We look for a crystal among 14 crystals that contain magnesium with an effective electron mass of 0.315 mₑ, to within 0.030 mₑ. Each candidate is calculated separately, using PBEsol in VASP.

For each candidate, the band gap is already available from earlier calculations. The values are as follows.

| candidate | band gap (eV) |
|---|---|
| Mg4Te3Se (P-43m) | 2.0 |
| Mg2Zn2CdSe5 (R3m) | 1.0 |
| LiMgBO3 (C2/c) | 4.6 |
| Mg4Ga2O7 (P6_3/mmc) | 2.5 |
| Na2MgF4 (I4/mmm) | 5.8 |
| Mg2GaAgSe4 (Pmn2_1) | 1.4 |
| Mg3CdSe2S2 (Cmm2) | 2.1 |
| MgZnCdTeSe2 (Cmc2_1) | 1.1 |
| Mg3PbS4 (R3m) | 1.5 |
| Cs3Mg3Br5Cl4 (P-1) | 4.1 |
| Mg2GeO4 (spinel) | 3.2 |
| MgZnGeO3 (P3m1) | 0.8 |
| MgHg2S3 (I-4m2) | 0.5 |
| Mg6As3P (R-3m) | 0.6 |

The search is guided by a trend seen in earlier results for crystals that contain magnesium. Those with a larger band gap mostly also have a larger effective electron mass. We start with LiMgBO3, which gives 0.527 mₑ. That is too high, so the next candidate has a smaller band gap: Mg2GeO4, with 3.2 eV. It gives 0.325 mₑ. Its result is within the tolerance, so the search stops here with this crystal as the answer.